### Choosing the biaxial strain in the (001) plane at which Al2Mo (P4/mmm) attains a required in-plane stress

At which biaxial strain in the (001) plane does the in-plane stress of Al2Mo (P4/mmm) reach 1.3 GPa, to within 0.3 GPa? Calculations with PBE in the unnamed plane-wave code are used to find out. A run may be requested at -1.5, -0.75, +0.75 and +1.5 %, but not at any other setting.

At -1.5 %, the starting point, the result is -2.9 GPa. So far the result is too low. Given that more stretching needs more tensile stress, the setting on the side indicated is -0.75 %, and it yields -1.5 GPa. Drawing a straight line through the last two results, we expect the target at about +0.75 %. The nearest setting we can use is +0.75 %. It gives 1.4 GPa. This is within the tolerance of the target, and the search is complete.